Take NbWSi4 (C2/m). Which share of Si replaced by Ga gives it a distance to the site's neighbours of 2.662 Å, to within 0.002 Å? We'll find out by running PBE in VASP. The choices are 0, 4.17, 8.33 and 12.5 %. Those are the only settings we can run.

The first run is at 12.5 %, and it gives 2.696 Å.

Too high at the extreme setting. So we can drop that end and look only the other way. 4.17 % is next. The result is 2.690 Å.

Good direction. Not enough, though. We push on to 0 % and get 2.662 Å.

That is close enough to 2.662 Å. The search is done after three runs.